The aim of this series of runs is to find the biaxial strain in the (100) plane at which the strain normal to the plane of BiVO4 (I4_1/amd) reaches 1.06 %, within 0.10 %. Each run is a PBEsol calculation in VASP 6.6.1. Because runs are possible only at -1.6, -0.8, +0.8 and +1.6 %, any setting outside this list lies beyond what the data set can address.

The initial run is made at +0.8 % and gives -0.53 %.

The result up to here was too low. Given that a crystal that is stretched in a plane usually gets thinner across it, the appropriate next setting was -1.6 %, and it gave 1.09 %.

The result falls within the tolerance around the target 1.06 %, which ended the search after two runs.